## Crystals of space group F222 that contain germanium: locating a crystal by its formation energy

Among 14 crystals of space group F222 that contain germanium, I searched for a formation energy of -0.1151 eV/atom within 0.0200 eV/atom, running PBE in VASP for one candidate at a time.

For reference, here is the volume per atom of every candidate, taken from earlier calculations:

\begin{tabular}{lr}
\hline
candidate & volume per atom (Å³) \\
\hline
TiNiSi2Ge2 & 14.57 \\
ZrNiSi2Ge2 & 15.90 \\
HfSiGe & 17.04 \\
ScTaGe4 & 17.23 \\
TiSiGe & 15.15 \\
ZrTiSi2Ge2 & 16.39 \\
TiNbSi2Ge2 & 15.36 \\
TiMoSi2Ge2 & 14.84 \\
HfNbGe4 & 17.16 \\
VMoSi2Ge2 & 14.28 \\
TaNiSi2Ge2 & 14.96 \\
HfNiSi2Ge2 & 15.72 \\
NbNiSi2Ge2 & 14.93 \\
VNiSi2Ge2 & 13.89 \\
\hline
\end{tabular}

The choice is guided by earlier results for crystals of space group F222 that contain germanium, where a larger volume per atom mostly came with a lower formation energy.

1. First candidate: HfNbGe4, with a formation energy of -0.3840 eV/atom.
2. That is below target. Next is HfNiSi2Ge2, with a smaller volume per atom of 15.72 Å³. Result: -0.0720 eV/atom.
3. From a straight-line estimate the target should lie at a volume per atom of about 15.92 Å³. Next is ZrNiSi2Ge2 (15.90 Å³), giving -0.1098 eV/atom.

This crystal meets the target within the tolerance. Total: three runs.